## Finding the biaxial strain in the (0001) plane that gives WMoSe2S2 (P3m1) a chosen volume per atom

Which biaxial strain in the (0001) plane gives WMoSe2S2 (P3m1) a volume per atom of 18.310 Å³, within 0.030 Å³? To find out, we calculate the volume per atom with PET-OMat-S+D3(BJ) in UPET at several settings. The choice is restricted to -1, -0.5, 0, +0.5 and +1 %, since these are the only settings at which a run can be made.

Starting at 0 %, we find 18.601 Å³.

So far the value is too high. Physics gives a clear hint here: stretching a crystal usually gives it more volume. Following that hint, we move to -1 % and obtain 18.320 Å³.

This is within the tolerance, and the search ends here after two runs.